Which strain along [001] under uniaxial stress brings the band gap of HfSeS (P2_1/m) to 0.55 eV, give or take 0.01 eV? The calculations below, done with PBE in FLEUR, settle it. For the structures themselves, a prior relaxation with PBE+D3(BJ) was used. As for the grid, it covers -1.6, -0.8, 0, +0.8 and +1.6 % and nothing in between, since no other settings could be run.

First try: 0 %, which gives 0.53 eV.

Since the value is too low and a single point gives no direction, I tried +0.8 % next, which gives 0.55 eV.

Close enough: the result is within tolerance, and two runs were needed in total.